### Search among films with (010) faces that contain bromine for a set ionisation energy

Which of 14 films with (010) faces that contain bromine has an ionisation energy of 5.3 eV, to within 0.1 eV? Each candidate is calculated in turn with PBEsol in VASP.

Earlier calculations give the following band gap for the candidates:

```
candidate	crystal structure	film	band gap (eV)
MnSbS2Br(010)	C2/m	3.8 Å	1.065
In2IBr(010)	Amm2	11.6 Å	1.252
CsRbSiI5Br(010)	Imm2	11.9 Å	0.338
AlAuAsBr(010)	Cc	13.7 Å	1.780
GaAgAsBr(010)	Cc	8.3 Å	1.123
AgBi2S3Br(010)	P2_1/m	6.0 Å	1.002
Zr3Si3Br2N6F4(010)	–	7 Å, Br at the surface	2.763
CdBiS2Br(010)	C2/m	6.0 Å	0.962
CsPbBr3(010)	Pnma	4.5 Å	3.798
Cs2BrClO6(010)	Cm	9.6 Å	4.268
Cu2BrCl(010)	Pmc2_1	19.9 Å	0.802
CdBiBrO2(010)	P2_1/m	6.3 Å	2.887
InBr(010)	Cmcm	18.1 Å	0.922
CdSbS2Br(010)	C2/m	5.9 Å	1.004
```

For films with (010) faces that contain bromine, previous results suggest that the ionisation energy is mostly higher when the band gap is larger, and the candidates are chosen with this in mind.

1. Starting with CdBiBrO2(010), the result is 6.0 eV.
2. The value is above the target. The next candidate has a smaller band gap: In2IBr(010), at 1.252 eV, which gives 4.9 eV.
3. A linear estimate from the last two results points to a band gap of roughly 1.847 eV. The closest remaining candidate is AlAuAsBr(010), at 1.780 eV, which gives 5.3 eV.

This is the crystal that matches 5.3 eV, so the search finishes here.